The volume per atom of HfPbO3 (cubic perovskite) should reach 13.643 Å³ within 0.040 Å³. The pressure is varied to find the point. Method: PBEsol, program: ABINIT. The available settings are 0, 3, 6 and 12 GPa. No others can be run.

At 0 GPa, the first calculation gives 13.856 Å³.

Pressure lowers the volume per atom. The value so far is too high. So 6 GPa is tried next. It gives 13.429 Å³.

Drawing a straight line through the two latest runs points to about 3.0 GPa. So the next run is at 3 GPa, which gives 13.633 Å³.

This is close enough. The search is complete after three runs.